# Tuning the lattice parameter c of InAuTeSe (P3m1) by pressure

This section reports on a search for the pressure at which InAuTeSe (P3m1) attains a lattice parameter c of 6.975 Å, with a tolerance of 0.020 Å. All runs use PBE+D3 in SIESTA 5.4.2. Calculations can be carried out only at the following settings: 0, 2, 4 and 6 GPa.

The initial run was made at 4 GPa and produced 6.899 Å.

Because pressure usually shortens the lattice parameters, a value that is too low indicates which side of the range to pursue. The run at 2 GPa was chosen on that basis and yields 7.016 Å. Between the neighbouring settings 2 GPa and 4 GPa the result passes the target of 6.975 Å, yet neither setting lies within the tolerance. The nearest result is that of 2 GPa, namely 7.016 Å. Interpolating linearly, the target would be reached at roughly 2.7 GPa.